The question is which of 12 films that contain cobalt has a net spin moment per atom of 0.885 μB, within 0.080 μB. The net spin moment per atom is calculated with PBE in CP2K 2026.2, one candidate at a time.

The table below lists the density of states near the Fermi level for each candidate, taken from earlier calculations.

```
candidate      crystal structure                     film  DOS within 0.2 eV of the Fermi level (states/eV per atom)
TiCo(110)                      –   8 Å, Ti at the surface                                                       0.77
CoMoSi(110)         half-Heusler                    5.9 Å                                                       0.61
Al2CoNi(001)                Cmcm                    8.2 Å                                                       0.58
FeCoPt(0001)                   –  12 Å, Pt at the surface                                                       0.73
HfCo(110)              CsCl type                   13.4 Å                                                       0.61
Al3CoNi2(010)               Cmmm                   12.3 Å                                                       0.57
CoRuSi2(100)                P2_1                   13.8 Å                                                       0.46
LaCo2As2(101)             I4/mmm                   11.4 Å                                                       0.64
Al2Co3(0001)                   –  10 Å, Al at the surface                                                       0.87
Fe2CoPd(110)              P4/mmm                    7.8 Å                                                       0.81
CoCu(100)                   C2/m                    4.1 Å                                                       0.94
Fe2CoCu(110)                Pmmm                    4.2 Å                                                       1.13
```

The choice is guided by earlier results for films that contain cobalt, in which the density of states near the Fermi level and the net spin moment per atom mostly rise together.

The search opens with TiCo(110), for which the result is 0.139 μB. Since the result lies below the target, the next candidate should have a higher density of states near the Fermi level. The crystal CoCu(100), with 0.94 states/eV per atom, gives 0.915 μB. This result lies within the tolerance, and the crystal is the one sought.